# Dependence of the band gap of Ga3AlN4 (P3m1) on pressure

This section determines the pressure for which the band gap of Ga3AlN4 (P3m1) is 2.870 eV within 0.030 eV. All runs use PBEsol in Quantum ESPRESSO 7.5. Runs are available at 0, 5, 10 and 20 GPa and at no intermediate or further settings.

The first run, at 0 GPa, gives 2.300 eV.

The first run used a setting at one end of the available range, and the result was too low. Only settings on one side are therefore left, and 5 GPa was run next. It gave 2.457 eV.

Drawing a straight line through the last two points puts the target near 18.2 GPa. The run at 20 GPa, the nearest available setting, gives 2.865 eV.

This is sufficiently close to the target of 2.870 eV, so the search ends after three runs.